### Search among crystals of two elements for a target density

This section records a search among 10 crystals of two elements for one with a density of 14.43 g/cm³, within 0.30 g/cm³. Each candidate was calculated in turn with revPBE in VASP.

The mean atomic mass of each candidate is already known and is listed below.

```
candidate     structure  mean atomic mass (u)
MgS           rock salt                    28
BAs              P4/mmm                    43
WSi2             I4/mmm                    80
Li2Se      antifluorite                    31
NiSi2          fluorite                    38
ZnSe        zinc blende                    72
InPd          rock salt                   111
Fe2O3              R-3c                    32
ZrO2             P2_1/c                    41
Au2Pb       cubic Laves                   200
```

Among crystals of two elements, earlier results show that those with a higher mean atomic mass mostly have a higher density. I used this to guide the choice.

For the first candidate, NiSi2, the density is 4.66 g/cm³. Since the result is too low, the next candidate has a higher mean atomic mass. I chose Au2Pb (200 u), which gives 14.61 g/cm³. This crystal is the one I was looking for.